# Selection of a crystal with a chosen elastic constant C13 from crystals of space group P3m1 that contain nitrogen

Candidates from a set of 10 crystals of space group P3m1 that contain nitrogen are calculated in turn, with PBE in the unnamed code, until one has an elastic constant C13 within 3 GPa of 41 GPa. Earlier calculations give the formation energy for every candidate. The values are as follows.

| candidate | formation energy (eV/atom) |
|---|---|
| ScInN2 | -0.754 |
| AlBN2 | -0.910 |
| HfNbCrN3 | -0.977 |
| Nb2WCN2 | -0.756 |
| AlGa2As2N | -0.230 |
| ScGa5N6 | -0.609 |
| MgSiN2 | -0.796 |
| Y2GaN3 | -1.024 |
| Al2B2AsPN2 | -0.633 |
| ZnSiN2 | -0.431 |

The choice is guided by earlier results for crystals of space group P3m1 that contain nitrogen. In these, a higher formation energy mostly accompanies a lower elastic constant C13.

The calculation for HfNbCrN3, the first candidate, yields 124 GPa.

Since the value is too high, the search moves to a higher formation energy. AlGa2As2N, with -0.230 eV/atom, gives 43 GPa.

The target was 41 GPa. This crystal meets it within the tolerance, so the search stops here.